## Matching a target elastic constant C13 within crystals of space group R-3

Goal: among 9 crystals of space group R-3, find one whose elastic constant C13 is 54.0 GPa, allowing 2.0 GPa either way. We run CHGNet 0.3.0 in the chgnet package for one candidate at a time.

We start from the mean nearest-neighbour distance of the candidates, which earlier calculations have already provided.

| candidate | mean nearest-neighbour distance (Å) |
|---|---|
| La2NiHgO6 | 2.050 |
| Mn3SO6 | 1.857 |
| La2FeBiO6 | 2.157 |
| TiNiO3 | 1.917 |
| La2YAlO6 | 2.068 |
| La2CdNiO6 | 2.034 |
| Mn3SeO6 | 1.941 |
| Li2NbBiO6 | 1.987 |
| Al2O3 | 1.868 |

Earlier results for crystals of space group R-3 show that those with a larger mean nearest-neighbour distance mostly have a lower elastic constant C13. We use that to pick the next candidate.

First up is La2CdNiO6, with an elastic constant C13 of 91.3 GPa. That is too high, so we pick a crystal with a larger mean nearest-neighbour distance next: La2FeBiO6, whose mean nearest-neighbour distance is 2.157 Å. It gives 54.0 GPa. This crystal meets the target of 54.0 GPa within the tolerance, and the search ends.